Search among 8 crystals that contain cobalt for one with a c-axis thermal expansion coefficient at 300 K of 8.5 ×10⁻⁶/K, with a tolerance of 0.4 ×10⁻⁶/K. The c-axis thermal expansion coefficient at 300 K of each candidate is calculated in turn, with PET-OMAD-S in UPET 0.3.1. The table below collects the Debye temperature of each candidate, known from previous calculations.

```
candidate	structure	elastic Debye temperature (K)
LiCoO2	R-3m	692
CoPdO2	R-3m	503
CoSb	NiAs type	358
CoRuSi2	P4/mmm	523
CoBi	NiAs type	270
Co3IrSi4	R3	496
Co3NiSi4	R3	607
CoPtO2	R-3m	458
```

Guiding the choice: in earlier results for crystals that contain cobalt, those with a higher Debye temperature mostly had a larger c-axis thermal expansion coefficient at 300 K. For Co3NiSi4, the first candidate, the calculated c-axis thermal expansion coefficient at 300 K is 9.3 ×10⁻⁶/K. The result lies above the target, so the search moves to a lower Debye temperature. CoPdO2, at 503 K, gives 4.4 ×10⁻⁶/K. Below target, so the next pick is CoRuSi2, whose Debye temperature, 523 K, is higher. Result: 8.6 ×10⁻⁶/K. This is the crystal we were looking for, so the search stops here.